For NaYGe2O6 (P4/mmm), the pressure is sought at which the lattice parameter c comes to 7.4280 Å (within 0.0080 Å). Calculations with PBEsol in VASP were used for this. It should be kept in mind that calculations are possible at 0, 4, 8 and 16 GPa and at no other settings.

Starting at 0 GPa, the result is 7.5212 Å.
The value so far is too high. Since pressure usually shortens the lattice parameters, the next run uses 4 GPa, which gives 7.4749 Å.
A straight line through the last two runs reaches the target at about 8.1 GPa. The nearest available setting is 8 GPa, which gives 7.4320 Å.
The target of 7.4280 Å is thus met within tolerance, and the search stops here.

The table below lists every run mentioned above, in the sequence in which the runs were made.

| pressure (GPa) | c (Å) |
|---|---|
| 0 | 7.5212 |
| 4 | 7.4749 |
| 8 | 7.4320 |